The following question is considered: which of 9 crystals of space group Pm that contain phosphorus has an effective hole mass of 0.100 mₑ, within 0.006 mₑ? The effective hole mass is obtained with PBEsol in VASP, one candidate after another.

The minimum direct gap of each candidate is known from earlier calculations and is listed in the table below.

| candidate | minimum direct gap (eV) |
|---|---|
| Al7GaP8 | 1.7 |
| Ga5InAs4P2 | 0.5 |
| AlGaIn2P4 | 1.1 |
| Al6SbAsP4 | 0.5 |
| Al3Ga2InP6 | 1.4 |
| Al3InP4 | 1.7 |
| Al4Sb2AsP | 0.6 |
| AlGa5P6 | 1.5 |
| AlGa2In3P6 | 1.1 |

For crystals of space group Pm that contain phosphorus, a larger minimum direct gap has mostly been found to go with a larger effective hole mass in earlier results, and the choice of the next candidate is guided accordingly. The search begins with Al3Ga2InP6, and its effective hole mass is found to be 0.307 mₑ. To lower the result, a crystal with a smaller minimum direct gap is required, and Ga5InAs4P2, with 0.5 eV, is selected. It gives 0.097 mₑ. With this, the crystal that was sought has been found.